This section looks for a crystal among 14 crystals that contain magnesium whose band gap is 3.144 eV, within 0.100 eV. Candidates are calculated one after another with AM05 in Quantum ESPRESSO. From earlier calculations, the candidates have the following values of the mean nearest-neighbour distance.

| candidate | structure | mean nearest-neighbour distance (Å) |
|---|---|---|
| MgMoPb2O6 | I4/m | 2.07 |
| MgCdTe2 | P-4m2 | 2.81 |
| Y2MgO4 | I4/mmm | 2.03 |
| Mg3HgSeS3 | P3m1 | 2.48 |
| MgS | rock salt | 2.60 |
| Mg3Al | Cu3Au type | 3.09 |
| MgRh | CsCl type | 2.68 |
| MgIn2O4 | spinel | 2.08 |
| MgO | zinc blende | 1.99 |
| MgO | rock salt | 2.11 |
| CaMgAsI | Pmm2 | 2.74 |
| MgZn3S4 | P3m1 | 2.33 |
| MgTa2SnO8 | Amm2 | 1.92 |
| MgHgTe2 | I-42d | 2.81 |

For crystals that contain magnesium, earlier results suggest that the band gap is mostly smaller where the mean nearest-neighbour distance is larger. Candidates are chosen with this in mind.

A first calculation for MgRh yields a band gap of 0.000 eV. With the result too low, MgO (zinc blende) follows, having a smaller mean nearest-neighbour distance of 1.99 Å. It gives 3.515 eV. A linear estimate from the last two results gives a mean nearest-neighbour distance of about 2.06 Å. With 2.07 Å, MgMoPb2O6 is the closest of the remaining crystals, and it yields 1.455 eV. Following a straight line through the previous two results, a mean nearest-neighbour distance of about 2.00 Å should hit the target. The candidate nearest to that is Y2MgO4 (2.03 Å), giving 3.111 eV. This crystal is the one that was looked for, found after four runs.